The aim is a volume per atom of 13.2 Å³ (tolerance 0.1 Å³) for NiPdPt2Si4 (Pm), to be reached by adjusting the pressure. All runs are carried out with MACE 0.3.16 at the MACE-MPA-0 level. The available settings are restricted to 0, 5, 10, 15 and 20 GPa.

Starting at 5 GPa, the calculation yields 14.0 Å³. Because pressure lowers the volume per atom, a value that is too high indicates on which side the search should continue. Accordingly, 10 GPa is tried next, and 13.7 Å³ is obtained. A linear estimate from the last two results places the target near 18.3 GPa. The closest setting available is 20 GPa, which yields 13.2 Å³. The result agrees with the target, 13.2 Å³, to within the tolerance. The search is therefore stopped.